## Setting share of Sb replaced by P so that GaAlSb2 (Cm) has the wanted density

LDA calculations in SIESTA 5.4.2 are used to find the share of Sb replaced by P at which GaAlSb2 (Cm) has a density of 3.81 g/cm³, to within 0.08 g/cm³. Runs are limited to 0, 25, 50, 75 and 100 %.

At 0 % the calculation gives 4.96 g/cm³. The first run used a setting at one end of the available range, and its value came out too high. Only settings on one side remain, so the next run uses 50 %. It gives 4.31 g/cm³.

From a linear estimate, the target lies at about 88 %. Running the nearest setting, 100 %: 3.28 g/cm³. On a straight line through the last two runs, the target falls at about 74 %. The run at 75 %, closest to that, gives 3.86 g/cm³. That is near enough to 3.81 g/cm³, so the search ends after four runs.